The question here is which of 11 crystals that contain indium has an effective electron mass of 0.079 mₑ, within 0.010 mₑ, where the effective electron mass is calculated with r2SCAN in GPAW 26.7.0 one candidate at a time.

Earlier calculations already give the band gap of each candidate, as listed in the table below.

```
candidate	structure	band gap (eV)
AlIn3Ag4Te8	C2	0.761
In2CdSeS3	P1	1.782
AlIn5P6	Cm	1.367
AlIn2As2P	I-4m2	1.113
ZnIn2Se2S2	Cmm2	1.470
InCdS2Cl	P2/m	1.086
Al3InP4	Amm2	1.706
Al5InN6	P4/mmm	2.892
AlGaInN3	Imm2	1.601
AlInCu2Te4	I-4	0.950
AlGaIn2As4	P-42m	0.756
```

Since earlier results for crystals that contain indium show that those with a larger band gap mostly have a larger effective electron mass, we let the band gap guide which candidate comes next. The first candidate is AlInCu2Te4, and its effective electron mass comes out as 0.107 mₑ. The target lies below this value. The next crystal should have a smaller band gap, and AlIn3Ag4Te8, at 0.761 eV, is chosen. Its result is 0.084 mₑ. This crystal meets the tolerance, and the search closes after two runs.